The volume per atom of Co3PtSi3Ge (R3) depends on the biaxial strain in the (0001) plane. Runs with PBE in VASP are used to find where it comes to 12.39 Å³, within 0.03 Å³. Runs can only be done at -2.4, -1.2, 0, +1.2 and +2.4 %. Nothing in between is available.

A first run at -1.2 % gives a value of 12.04 Å³. We know that stretching a crystal usually gives it more volume. With the value so far too low, the next setting to try is +1.2 %. It gives 12.37 Å³. That is close enough to the target of 12.39 Å³, so the search stops here after two runs.